We search 10 crystals of space group Cmcm for one with a volume per atom of 16.47 Å³ to within 0.90 Å³. Candidates are calculated one after another using SCAN in VASP. Each candidate's mean atomic mass is available beforehand and is shown below.

| candidate | mean atomic mass (u) |
|---|---|
| LiNbO3 | 29.6 |
| CsLuCdSe3 | 109.5 |
| TlCl | 119.9 |
| MgSiO3 | 20.1 |
| NiB | 34.8 |
| NiC | 35.4 |
| CsLuCdS3 | 86.1 |
| MgGeO3 | 29.0 |
| HfSi2 | 78.2 |
| InI | 120.9 |

The choice of the next candidate follows a tendency seen in earlier results for crystals of space group Cmcm, where a higher mean atomic mass mostly goes with a larger volume per atom.

1. For NiB, the first candidate, the volume per atom comes out as 7.85 Å³.
2. The value falls short of the target, so we turn to a higher mean atomic mass and calculate HfSi2 (78.2 u), which yields 15.95 Å³.

With this result, the crystal sought has been found, after two runs in total.